Using UPET 0.3.1 with PET-OMAD-S, candidates among 13 crystals of the NiAs type are calculated one by one until one has a bulk modulus of 53.09 GPa, within 6.00 GPa.

Known volume per atom values for the candidates, from earlier calculations:

```
candidate  volume per atom (Å³)
GaN                       9.637
VP                       12.865
HgTe                     27.535
TiAs                     17.049
IrPb                     20.765
AuSn                     22.491
GaSb                     23.483
SiC                       8.343
AlSb                     23.069
RhTe                     19.689
AlP                      15.889
ScTe                     24.540
ZrSi                     19.919
```

Among crystals of the NiAs type, a larger volume per atom mostly goes with a lower bulk modulus, according to earlier results. The choice follows this.

Beginning with AlP gives 110.41 GPa.

To bring the value down, IrPb is chosen (volume per atom 20.765 Å³, larger). Result: 137.49 GPa.

The rule of thumb fails for IrPb: its result lies further off. The volume per atom is only a rough guide. Since the value is too high, a crystal with a larger volume per atom is chosen next. This is HgTe, with 27.535 Å³, and it gives 52.00 GPa.

This crystal fits the target, and the search ends after three runs.